The question here is at which pressure the mean nearest-neighbour distance of ZrTiSi2 (Pmmm) reaches 2.6735 Å, within 0.0020 Å. Calculations with PBE in SIESTA 5.4.2 answer it. One thing to be aware of is that the setting cannot be varied freely. Runs are possible at 0, 3, 6, 9 and 12 GPa and at no other values.

A first run at 0 GPa gives 2.7111 Å.

The current result is too high, and pressure usually brings the atoms closer together. Putting those two together, the next setting to try was 3 GPa. It gave 2.7020 Å.

From the last two runs, a linear estimate gives about 12.4 GPa. Taking the nearest available setting, 12 GPa, the result is 2.6729 Å.

That is within the tolerance, so the search stops here.

The table below collects all of these runs, in the sequence in which they were carried out.

| pressure (GPa) | mean nearest-neighbour distance (Å) |
|---|---|
| 0 | 2.7111 |
| 3 | 2.7020 |
| 12 | 2.6729 |